**Searching among crystals of space group R-3m for a crystal with a chosen elastic constant C12**

Target for this search: an elastic constant C12 of 24.3 GPa, within 3.0 GPa, among 9 crystals of space group R-3m. Candidates are calculated in turn with PET-OMAD-S in UPET.

Listed here is mean nearest-neighbour distance for the candidates, as found in earlier calculations.

```
candidate  mean nearest-neighbour distance (Å)
Ag4Au                                    2.857
TlBiSe2                                  3.008
GaCuO2                                   1.879
AgSbTe2                                  2.968
ZrHf4C5                                  2.307
TaNbSi2                                  2.550
SnPbTe2                                  3.165
Cu5Pt3                                   2.607
NaRhO2                                   2.139
```

For crystals of space group R-3m, earlier results indicate that elastic constant C12 mostly falls where mean nearest-neighbour distance is larger. The search uses this to pick candidates. For the first candidate, Ag4Au, the elastic constant C12 comes out at 100.1 GPa. Since the result is too high, SnPbTe2 is chosen next for its larger mean nearest-neighbour distance of 3.165 Å, and it gives 17.9 GPa. Next, TlBiSe2 is chosen, since its mean nearest-neighbour distance of 3.008 Å lies nearest to the 3.141 Å given by a straight line through the last two results. It gives 23.2 GPa. The search is complete after three runs, since this crystal meets the target.